This search looks for the pressure that gives SiGe3C2 (P3m1) a lattice parameter c of 11.116 Å, within 0.020 Å. All runs use rVV10 in the unnamed plane-wave code. Runs can only be done at the following settings: 0, 1, 2 and 3 GPa.

Our first run is at 0 GPa, with a result of 11.262 Å. So far the result is too high. The physics helps here: pressure usually shortens the lattice parameters. Following that, we go to 1 GPa, which gives 11.127 Å. That lands within the tolerance, so we are done after two runs.